Here the question is which of 12 crystals that contain magnesium has a minimum optical phonon frequency of 128.74 cm⁻¹, within 8.00 cm⁻¹. To answer it, I calculate the minimum optical phonon frequency with LDA in SIESTA 5.4.2, one crystal at a time.

The table shows the volume per atom of the candidates, taken from earlier calculations.

```
candidate  structure  volume per atom (Å³)
MgCdTeSe        Pmm2                  29.9
MgPbS2          P3m1                  27.5
MgZnTe2        P-4m2                  30.4
Mg2HgAsP        P3m1                  20.2
MgBe3O4           Pm                   7.9
MgPbSeS         P3m1                  29.9
Mg4SiSnO8      F-43m                  10.2
MgAl2S4       spinel                  18.5
MgSnO3           R-3                  11.2
Mg2AsI           R3m                  30.4
CaMgAsI         Pmm2                  34.7
MgSiN2         I-42d                  10.4
```

Within crystals that contain magnesium, the earlier data show that a larger volume per atom usually means a lower minimum optical phonon frequency. This guides which crystal I look at next. My first calculation is for MgSiN2, and it gives 301.69 cm⁻¹. The result lies above the target. Next I take MgPbSeS, with a larger volume per atom of 29.9 Å³, and obtain 24.39 cm⁻¹. From the last two results, a straight line suggests a volume per atom near 22.6 Å³. I take Mg2HgAsP, the nearest of those left at 20.2 Å³, and obtain 95.31 cm⁻¹. A straight line through the last two results puts the target at a volume per atom of about 15.6 Å³. Of the crystals left, MgAl2S4 comes nearest, with 18.5 Å³, and it gives 126.22 cm⁻¹. This candidate is the one I wanted, found after four runs.